Goal: a band gap of 3.335 eV for Si3N4 (Fd-3m), within 0.030 eV, by adjusting the shear strain between [001] and [110]. Calculations: PBE, VASP 6.6.1. The only settings available for runs are 0, +1.8, +3.6 and +5.4 %.

The first run, at +1.8 %, gives 3.158 eV. The result is too low. I made a second run at +3.6 % to find the direction, and it gives 2.911 eV.

From a linear estimate over the last two runs, the target should be near +0.5 %. The nearest setting I can use is 0 %: 3.333 eV. That is within the tolerance, so the search ends here.